Tuning the volume per atom of CrWN (P4/nmm) through the strain along [110] under uniaxial stress

For CrWN (P4/nmm), the strain along [110] under uniaxial stress is varied until the volume per atom reaches 10.466 Å³ within 0.010 Å³. Each run is a PBEsol calculation in VASP. Results are available for -1, 0, +1 and +2 %, and nowhere in between.

First, at +2 %: 10.553 Å³.

The value so far is too high. Since stretching a crystal usually gives it more volume, the next run uses 0 %, which gives 10.440 Å³.

Between 0 % and +2 % the value passes the target. A run at +1 %, in that range, gives 10.495 Å³.

Neither 0 % nor +1 % gives a result within the tolerance, even though these neighbouring settings enclose the target of 10.466 Å³. The better of the two is 0 %, at 10.440 Å³. A linear estimate between them puts the target at about +0.5 %.